This protocol describes a search through 13 crystals that contain aluminium for a mean nearest-neighbour distance of 2.42 Å, within 0.03 Å. The candidates are calculated one by one with the unnamed plane-wave code at the PBEsol level.

For every candidate, the mean atomic mass is known beforehand. It is given in the following table.

\begin{tabular}{lrr}
\hline
candidate & structure & mean atomic mass (u) \\
\hline
Ti2Al9Ni2Cu2 & P3m1 & 38.87 \\
Al6Cu3IrRu4 & Amm2 & 67.79 \\
TiNb2Al5Co4 & Pm & 50.36 \\
AlIn2P3 & Imm2 & 58.26 \\
Al3Cu & P4/mmm & 36.12 \\
Al2O3 & R-3c & 20.39 \\
Ti3TaAl2N2 & P3m1 & 50.82 \\
YAl4 & Imma & 39.37 \\
Li3Al2GaO6 & C2/m & 20.04 \\
AlAgSiTe4 & I-4 & 96.19 \\
Ti3Cr3Al2C4 & P-3m1 & 33.47 \\
Y7AlN8 & Cm & 47.59 \\
Ti5Al2C3 & R-3m & 32.93 \\
\hline
\end{tabular}

Among crystals that contain aluminium, a higher mean atomic mass mostly goes with a larger mean nearest-neighbour distance, as earlier results show. We use this to choose which candidate to calculate.

We start with Li3Al2GaO6 and obtain a mean nearest-neighbour distance of 1.97 Å.

We are below the target and go to a higher mean atomic mass: the calculation for Ti3TaAl2N2, with a mean atomic mass of 50.82 u, yields 2.26 Å.

Linear estimate from the last two points: a mean atomic mass of about 67.80 u. The closest remaining candidate is Al6Cu3IrRu4, at 67.79 u, and it yields 2.52 Å.

Joining the two latest results by a straight line, we expect the target near a mean atomic mass of 61.26 u. We take AlIn2P3, whose mean atomic mass of 58.26 u is nearest, and obtain 2.42 Å.

This value matches the target of 2.42 Å, so the crystal is the one sought, and we stop here.